Searching crystals that contain sulfur for a given band gap

Here we have 17 crystals that contain sulfur, and we want the one whose band gap is 2.23 eV, within 0.09 eV. We'll compute band gap candidate by candidate with PBE in VASP. All structures had already been relaxed with r2SCAN before these calculations.

We start from the mean atomic mass of each candidate, which is already known:

```
candidate,mean atomic mass (u)
Li4Cd2GeSnS8 (Pm),44
Hf2Sn2SeS7 (Cm),75
GaCuS2 (I-42d),49
ZnCd5Se3S3 (P3m1),80
CsHgMoS4 (F-43m),80
ZnAg2SnS4 (I-4),66
Cd4Te3S (Pm-3m),108
NaMgAlS3 (C2/c),28
Zn6TeSe3S2 (P2),68
Cd4TeSeS2 (C2/m),90
Sn4TeSeS2 (C2/m),93
ZnAg2SnS4 (I-42m),66
ZrSO (P4/nmm),46
Mg2SnPbS4 (Cmmm),63
Cu2Pt2Te3S (I4/mmm),117
Cd3GeS4 (R3m),67
CsCuMoS4 (F-43m),60
```

In crystals that contain sulfur, the trend from earlier results is that the band gap is mostly smaller where the mean atomic mass is higher. We'll let that guide the choice.

Our first calculation is for Cd4Te3S, and it gives 0.00 eV. Since the result is below the target, we pick Li4Cd2GeSnS8 with its lower mean atomic mass of 44 u. That gives 2.18 eV. This one meets the target of 2.23 eV within the tolerance, which makes it the crystal we were after.